We want the pressure at which Si5Ge (P3m1) has a maximum zone-centre phonon frequency without LO shift of 515 cm⁻¹, give or take 1 cm⁻¹, and find it with PET-MAD-S 1.6 in UPET. The runs are restricted to 0, 1, 2, 3 and 4 GPa. No other settings can be used.

At 0 GPa, the first value obtained is 502 cm⁻¹. With the first run at the end of the available range and its result too low, the search can only move one way. Next is 1 GPa, which gives 509 cm⁻¹.

The linear estimate based on the last two results is about 1.9 GPa, so the next run is at 2 GPa, the nearest available setting. It gives 515 cm⁻¹. That is close enough to the target of 515 cm⁻¹, and the search stops after three runs.